It is asked which of 12 crystals that contain zirconium has a volume per atom of 18.70 Å³, within 0.40 Å³. The volume per atom is calculated with PBEsol in VASP for one candidate at a time.

For all candidates the mean atomic mass is known in advance. The values are given in the following table.

| candidate | structure | mean atomic mass (u) |
|---|---|---|
| ZrHfSnPb3O9 | Pm | 76.93 |
| NaZrAl4 | Pm | 37.02 |
| KZrPBr2 | P-6m2 | 64.22 |
| Zr2Si | P-62m | 70.18 |
| Zr3In2Pb3N2 | P-4m2 | 115.29 |
| ZrAlInNi2 | Cmmm | 70.08 |
| ZrSnO4 | Pmm2 | 45.66 |
| MgZrHfO5 | Amm2 | 46.75 |
| ZrNb4N5 | R-3m | 53.29 |
| ZrSi2Ge2C | Imm2 | 50.78 |
| ZrTa | CsCl type | 136.09 |
| SrZr2SnO6 | P4/mmm | 48.48 |

The choice is guided by a trend seen in earlier results for crystals that contain zirconium: among them, a higher mean atomic mass mostly goes with a larger volume per atom.

1. A value of 30.84 Å³ results for KZrPBr2, the first candidate.
2. Since the value exceeds the target, a candidate with a lower mean atomic mass is chosen, namely ZrSnO4 (45.66 u). The calculation yields 12.52 Å³.
3. A straight line through the last two points meets the target at a mean atomic mass of about 51.92 u. The candidate nearest to this among those left is ZrSi2Ge2C (50.78 u), which gives 18.46 Å³.

This crystal meets the target of 18.70 Å³ within the tolerance and is thus the one that was sought. The search required three runs.